To find which of 12 crystals that contain vanadium has a formation energy of -0.4845 eV/atom within 0.0300 eV/atom, I calculated the candidates one by one with PBE+D3(BJ) in GPAW 26.7.0. From earlier calculations, I have the following values of mean nearest-neighbour distance for the candidates.

| candidate | structure | mean nearest-neighbour distance (Å) |
|---|---|---|
| VWMo2Se8 | P-6m2 | 2.5160 |
| Ti3VSe3S5 | P3m1 | 2.4382 |
| VWTe2SeS | P3m1 | 2.5307 |
| VWSe3S | P3m1 | 2.4636 |
| VPtS4 | C2/m | 2.3796 |
| VInN2Cl2 | Cm | 2.0657 |
| VPtTe4 | P2/m | 2.6903 |
| Hf2VS6 | C2/m | 2.4541 |
| VPtSe4 | C2/m | 2.5090 |
| VSnTe2S2 | P-6m2 | 2.6585 |
| VSbSe4 | P2/m | 2.5396 |
| VSbSe4 | P-6m2 | 2.6544 |

Earlier results for crystals that contain vanadium show that those with a larger mean nearest-neighbour distance mostly have a higher formation energy. I used this to guide the choice of the next candidate. For the first candidate, VWMo2Se8, the calculation gives -0.6559 eV/atom. The value is below the target. Moving to a larger mean nearest-neighbour distance, I calculated VSbSe4 (P-6m2), whose mean nearest-neighbour distance is 2.6544 Å, and found -0.2637 eV/atom. Drawing a straight line through the two most recent results gives a mean nearest-neighbour distance of roughly 2.5765 Å. I therefore calculated VSbSe4 (P2/m) (2.5396 Å), the nearest candidate left, and obtained -0.3954 eV/atom. The value is above the target. Moving to a smaller mean nearest-neighbour distance, I calculated VWTe2SeS, whose mean nearest-neighbour distance is 2.5307 Å, and found -0.4780 eV/atom. That is within the tolerance of the target, and I stopped the search at this crystal.